Calculations with PBEsol in VASP were run to find the biaxial strain in the (010) plane that brings the volume per atom of Ti2N2O (Cmc2_1) to 16.345 Å³, within 0.009 Å³. At present, runs can be set up at -1.5, -0.75, 0, +0.75 and +1.5 % only.

The first run, at -1.5 %, gives 16.105 Å³. So far the value is too low. Since stretching a crystal usually gives it more volume, the next setting lies on the side that corrects this, and 0 % gives 16.268 Å³.

A straight line through the last two runs reaches the target at about +0.71 %. The nearest available setting is +0.75 %, which gives 16.323 Å³. Moving further in the same direction, to +1.5 %, yields 16.346 Å³. The target of 16.345 Å³ is met within the tolerance, and no further runs are needed.

Below, the runs appear in the sequence in which they were carried out.

\begin{tabular}{lr}
\hline
strain (\%) & volume per atom (Å³) \\
\hline
-1.5 & 16.105 \\
0 & 16.268 \\
0.75 & 16.323 \\
1.5 & 16.346 \\
\hline
\end{tabular}